A search was undertaken among 13 crystals of space group C2/m for a mean nearest-neighbour distance of 2.2202 Å, within 0.0300 Å. Candidates are treated individually, with PBE in VASP 6.6.1. The table below gives the known mean atomic mass for every candidate.

```
candidate,mean atomic mass (u)
Ga2O3,37.49
Zr4Hf3N7,71.32
Li6Br3N,29.54
Li2Ag5,79.03
MnSnSb2O8,45.43
Y2Sc4AlN7,34.48
Nb2O5,37.97
NiWSi4,59.15
YSc2N3,36.81
Ni4Pt3,117.14
Ta4NbVC4,91.57
YSc5N6,33.14
TaNbP2,83.95
```

Within crystals of space group C2/m, earlier results suggest that the mean nearest-neighbour distance is mostly larger where the mean atomic mass is higher. The candidates are chosen with this in mind.

1. The first candidate is YSc2N3, whose mean nearest-neighbour distance comes out as 2.2784 Å.
2. As the value is too high, the search moved to a lower mean atomic mass, taking Li6Br3N (29.54 u). The outcome was 2.1186 Å.
3. The last two results, taken on a straight line, point to a mean atomic mass of approximately 34.16 u. This is best matched among the remaining crystals by Y2Sc4AlN7, with 34.48 u. The result was 2.2324 Å.

The result matches the target of 2.2202 Å, so this is the crystal that was looked for.